Setting the basal-plane phonon-limited electron mobility at 300 K of NaInSe2 (R-3m) by adjusting the pressure

Target: a basal-plane phonon-limited electron mobility at 300 K of 94 cm²/(V s) for NaInSe2 (R-3m), within 1 cm²/(V s). The pressure is varied in PBEsol runs with Quantum ESPRESSO. The mobility also draws on other calculations: HSE06 bands from VASP, and GGA electron–phonon couplings from Quantum ESPRESSO. Calculations can be done at 0, 1, 2 and 4 GPa and at no other settings.

The search starts at 0 GPa, which gives 86 cm²/(V s). The opening run took the outermost setting and fell short of the target. This leaves a single direction open. Moving to 1 GPa gives 94 cm²/(V s). The target, 94 cm²/(V s), is reached within tolerance, so the search ends here after two runs.